The goal is a mean nearest-neighbour distance of 2.073 Å for Sc2GaInO6 (P-3m1), within 0.001 Å, by adjusting the strain along [0001] under uniaxial stress. The runs below were done with PBE in Quantum ESPRESSO. The set of settings is fixed at -1.5, -0.75, 0, +0.75 and +1.5 %, and runs outside that set are not possible.

The first run, at 0 %, gives 2.081 Å. So far the result is too high, and because stretching a crystal usually moves its atoms apart, the search moves to -1.5 %. That run gives 2.073 Å. That is within tolerance of the target, so the search stops here.